Here the task is to pick, out of 9 crystals that contain tin, one whose effective electron mass is 0.274 mₑ, within 0.020 mₑ. Each candidate is run separately with PBEsol in GPAW 26.7.0. All calculations start from structures already relaxed with PBE.

From earlier calculations, the minimum direct gap of each candidate is already known:

\begin{tabular}{lrr}
\hline
candidate & structure & minimum direct gap (eV) \\
\hline
GeSnN2 & Ima2 & 1.496 \\
Ge3SnO8 & Cmmm & 0.548 \\
Si3SnO8 & Immm & 3.224 \\
Mg2TiSnO6 & P4mm & 2.591 \\
ZrHfSnO6 & P3m1 & 2.929 \\
SnPbO3 & C2/m & 1.444 \\
BaSnO2 & R3m & 2.319 \\
Si2SnCO8 & C2 & 2.789 \\
SiGeSn2O8 & Cmmm & 1.041 \\
\hline
\end{tabular}

Among crystals that contain tin, a larger minimum direct gap mostly goes with a larger effective electron mass, at least in earlier results. That is a useful guide here.

1. Starting with ZrHfSnO6, the result is 0.648 mₑ.
2. With the last result too high, GeSnN2 follows (minimum direct gap 1.496 eV, which is smaller), and it gives 0.266 mₑ.

It falls within the tolerance, so the crystal has been found.